### Finding a suitable transverse speed of sound among crystals of four elements

The aim is to find, among 15 crystals of four elements, a crystal with a transverse speed of sound of 1.50 km/s, allowing 0.10 km/s. Calculations with RPBE in SIESTA 5.4.2 are done for one candidate after another. Earlier calculations provide the volume per atom for all of the candidates, summarised in the table that follows.

| candidate | volume per atom (Å³) |
|---|---|
| Cs2TaNbO6 (P4/mmm) | 14.5 |
| TaNbAg2O6 (R3) | 13.0 |
| GaInCu2O4 (P-3m1) | 13.4 |
| Y2ScAlN4 (P2/m) | 12.7 |
| Cs2LaAgCl6 (Fm-3m) | 35.7 |
| RbPb2PBr2 (P-6m2) | 35.5 |
| Ba2Hf2S3O3 (Fmmm) | 20.3 |
| BeCdSeS (P3m1) | 22.2 |
| CdHgSeS (P3m1) | 30.1 |
| Ba2AgAuBi2 (P-3m1) | 35.4 |
| Na2TaNbO6 (P4/mmm) | 12.8 |
| Mg2Zn3Cd2Se7 (R3m) | 27.3 |
| MgZnCd2O4 (Pm) | 14.8 |
| Cs2NaLaCl6 (Fm-3m) | 36.3 |
| ScGaCu2O4 (P-3m1) | 12.7 |

For crystals of four elements, earlier results indicate that the transverse speed of sound is mostly lower where the volume per atom is larger. This relation helps in choosing which candidate to try.

For TaNbAg2O6, the first candidate, the calculated transverse speed of sound is 2.08 km/s.

Being above the target, this result leads us to Ba2Hf2S3O3, which has a larger volume per atom of 20.3 Å³. The calculation returns 3.17 km/s.

Against the guiding tendency, Ba2Hf2S3O3 ends up further from the target, a reminder that the volume per atom is not all that counts. We carry on. Since the value is too high, we move to a crystal with a larger volume per atom, namely Cs2LaAgCl6 at 35.7 Å³. Its result is 1.34 km/s.

Drawing a straight line through the two most recent results, the target corresponds to a volume per atom of roughly 34.4 Å³. Of the candidates left, Ba2AgAuBi2 (35.4 Å³) is nearest, and its result is 1.62 km/s.

Since the value is too high, we move to a crystal with a larger volume per atom, namely RbPb2PBr2 at 35.5 Å³. Its result is 1.49 km/s.

At 1.49 km/s, RbPb2PBr2 satisfies the target, so the search stops here.